Runs with r2SCAN+D3(BJ) in GPAW determine the pressure at which Au5HCl4 (I4/mmm) has a minimum direct gap of 0.241 eV, within 0.008 eV. Runs are possible at 0, 1.5, 3 and 4.5 GPa only.

The search begins at 1.5 GPa, which yields 0.268 eV. The value is too high, and a single run gives no direction, so the next run uses 3 GPa. It yields 0.332 eV.

The last step went the wrong way, so the next run lies on the other side, at 0 GPa. It gives 0.241 eV. This meets the target of 0.241 eV within the tolerance, so no further run follows.

The runs above are summarized in the next table, in the order in which they took place.

| pressure (GPa) | minimum direct gap (eV) |
|---|---|
| 1.5 | 0.268 |
| 3 | 0.332 |
| 0 | 0.241 |